Here the task is to find, among 14 crystals of four elements, a crystal whose band gap is 2.15 eV, with a tolerance of 0.08 eV. Each candidate is calculated separately with vdW-DF-cx, running SIESTA. These values rest on structures that had already been relaxed, using r2SCAN rather than the present method. Each candidate comes with a known mean atomic mass, given in this table.

```
candidate    structure  mean atomic mass (u)
Sr2Au3PdGe4       C222                116.31
CsLaGe2O6       P4/mmm                 51.31
ScAu2BiO4        P-3m1                 88.98
YGe3H3O6           R3m                 31.22
CoNiPtSi6         P3m1                 53.47
ScAl2In2N5       I-4m2                 39.86
Ba2TiPbO6       P4/mmm                 62.57
Ni3PdSiGe3          Pm                 66.06
Ba2HfTiO6       P4/mmm                 59.70
Ga3BP2N2         P-4m2                 38.74
LuYSi2O7          C2/m                 39.28
Ni4WMo3O16          C2                 40.10
ZrHf2TiO2         C2/m                 88.01
CsInMoS4         F-43m                 67.42
```

Earlier results for crystals of four elements show that those with a higher mean atomic mass mostly have a smaller band gap. I use this to guide my choice.

I start with Ba2HfTiO6, whose band gap comes out at 1.83 eV.

The value falls short, so I look for a lower mean atomic mass and pick CoNiPtSi6, at 53.47 u. Its result is 0.00 eV.

The rule of thumb does not hold for CoNiPtSi6, whose result moved away from the target. Evidently the mean atomic mass is not everything. The search goes on. Since the value lies below the target, I choose a crystal with a lower mean atomic mass. This is YGe3H3O6 (31.22 u), which gives 2.11 eV.

That is within the tolerance, so this is the crystal I was looking for.